Runs with PBE+D3(BJ) in Quantum ESPRESSO are used to determine the pressure at which CuBiAsCl (R3m) has a change in volume per atom of −7.01 %, within 0.30 %. Results can only be obtained for 1, 2, 3 and 4 GPa.

At 4 GPa, the first calculation gives −8.72 %. With the first result too low at an end of the range, only one side of the settings was left to try. Setting 2 GPa came next and yielded −5.14 %. On a linear estimate from the two latest runs, the target lies near 3.0 GPa. The nearest setting is 3 GPa, giving −6.95 %. As this is within the tolerance around the target, the search ends.